**Finding the thickness of a film with (0001) faces at which GeO2 (P3_121) reaches a target surface energy**

For GeO2 (P3_121), we look for the thickness of a film with (0001) faces that gives a surface energy of 1.73 J/m² within 0.04 J/m². Each run is a calculation with PBEsol in SIESTA 5.4.2. Calculations can be carried out only at the following settings: 5.7, 9.5, 13.3 and 17.1 Å.

A first calculation is made at 17.1 Å. The result is 0.90 J/m². An extreme setting was tried first. Its result falls short of the target, which leaves settings on one side only. Next: 9.5 Å, with 0.93 J/m². The last step went in the right direction but not far enough, so the next run is made further on, at 5.7 Å. It gives 1.75 J/m². This agrees with the target of 1.73 J/m² within the tolerance, which concludes the search after three runs.